The question was at which strain along [100] under uniaxial stress the volume per atom of GaInTeS (Pmn2_1) reaches 24.97 Å³, within 0.01 Å³. I answered it with PBEsol calculations in GPAW. Keep in mind that the calculations can only be done at -3, -1.5, 0, +1.5 and +3 %.

At -3 %, the first result was 24.78 Å³. With the current value too low, and given that stretching a crystal usually gives it more volume, the sensible next step was -1.5 %. It produced 24.82 Å³.

A straight line through the last two runs reaches the target at about +4.1 %. The nearest setting available is +3 %, which gave 25.04 Å³. Going by a straight line through the last two points, about +1.6 % should hit the target. The nearest setting, +1.5 %, gave 24.96 Å³. Since that falls inside the tolerance, no further runs were needed. In total it took four runs.